Goal: find the strain along [110] under uniaxial stress at which the volume per atom of Ni (fcc) reaches 10.900 Å³, within 0.005 Å³. Calculated with EAM in LAMMPS. The available settings are -2.25, -1.5, -0.75 and 0 %. Nothing in between can be run.

At -1.5 % the value is 10.835 Å³.
So far the value is too low. We know that stretching a crystal usually gives it more volume. That points to -0.75 %, which gives 10.870 Å³.
By a straight line through the last two points, the target lies at about -0.11 %. The run at 0 %, the closest setting available, gives 10.903 Å³.
The result is within the tolerance. The search is finished after three runs.